## Crystals of space group P6mm: selection by density

Calculations with PBE in the unnamed code, made for one candidate at a time, are used to identify which of 12 crystals of space group P6mm has a density of 8.397 g/cm³, within 0.200 g/cm³.

Listed below is the mean atomic mass of each candidate, known before the search.

```
candidate  mean atomic mass (u)
Sc2AlN2                      29
AlB3P4                       23
GeCl2                        48
Ta2SiO3                      73
PbBiH3                       84
Si3Cl2                       31
Pt2SnSe3                    124
Ge                           73
GaInN                        66
Sr                           88
Mg3ZrN                       36
PdB3                         35
```

Guided by earlier results for crystals of space group P6mm, in which a higher mean atomic mass mostly came with a higher density, the search picks its candidates accordingly.

As a starting point, Mg3ZrN is calculated, giving a density of 1.927 g/cm³.

Since the result falls short of the target, the next candidate is Pt2SnSe3, with a higher mean atomic mass of 124 u. Its result is 8.384 g/cm³.

In total two runs were needed to find the crystal that was looked for.